We search 13 crystals that contain platinum for one with a longitudinal speed of sound of 5.9 km/s to within 0.1 km/s. Candidates are calculated one after another using PET-OMat-S in UPET. The mean atomic mass of each candidate is already known and is listed below.

```
candidate	mean atomic mass (u)
NiPd2PtSi4 (Pm)	72
CoNi2Pt (C2/m)	93
CoNi2PtSi4 (Pm)	60
Fe2Co7Pt (P3m1)	72
Pt3SiGe (Cmcm)	137
Al2PtRh (C2/m)	88
V2NiPtSi2 (R3m)	69
NiPd3Pt2Si3 (Amm2)	95
Pt6Si2Ge (P-6)	144
Mn3Co2Ni4Pt3 (P2/m)	92
Cu2AgPt (Pmm2)	108
CoNi12PdPt2 (Fmm2)	79
Li2PtP2O7 (Imma)	32
```

Earlier results for crystals that contain platinum show that those with a higher mean atomic mass mostly have a lower longitudinal speed of sound. This tendency guides the choice among the candidates.

The search begins with Pt3SiGe. Its longitudinal speed of sound is 4.2 km/s.

Because this is too low, the search moves to CoNi2PtSi4, a crystal with a lower mean atomic mass of 60 u. Its result is 5.9 km/s.

With this result, the crystal sought has been found, after two runs in total.